The aim is to find which of 12 crystals of space group I4mm has a net spin moment per atom of 0.25 μB, within 0.06 μB, calculating one candidate at a time with PBE in SIESTA 5.4.2. From earlier calculations, density of states near the Fermi level is already known for each candidate:

| candidate | DOS within 0.2 eV of the Fermi level (states/eV per atom) |
|---|---|
| FeCoNi | 1.076 |
| BaLaMn2Sb4 | 0.522 |
| MnFeNi | 1.350 |
| SrVCdO4 | 0.338 |
| Co3Ni2Cu2 | 1.003 |
| BaSrRuO4 | 0.528 |
| SrMgVO4 | 0.327 |
| ZrTi3VN5 | 0.513 |
| K2OsBrCl5 | 0.616 |
| SrCaIrO4 | 0.475 |
| SrVZnO4 | 0.497 |
| Fe2Co3Ni2 | 0.955 |

Earlier results for crystals of space group I4mm show that those with a higher density of states near the Fermi level mostly have a larger net spin moment per atom. This guides the choice among the candidates. The search begins with Co3Ni2Cu2, which gives 0.87 μB. Since the result is too high, K2OsBrCl5 is chosen next for its lower density of states near the Fermi level of 0.616 states/eV per atom, and it gives 0.22 μB. With this result the crystal that was looked for has been found.